Suppose we want the transverse strain of Si2GeN4 (R3m) to be -0.442 %, give or take 0.040 %. What strain along [1-100] under uniaxial stress is needed? Calculations with GFN1-xTB, using tblite 0.8.0, will tell us. Runs are possible at -2.4, -1.2, +1.2 and +2.4 %, and at no other settings in between or beyond these.

At +1.2 %, the first run comes out at -0.218 %. So far the value is too high. Since a crystal that is stretched in one direction usually shrinks across it, the next setting to try is +2.4 %, which gives -0.423 %. This is within the tolerance, so the search ends here.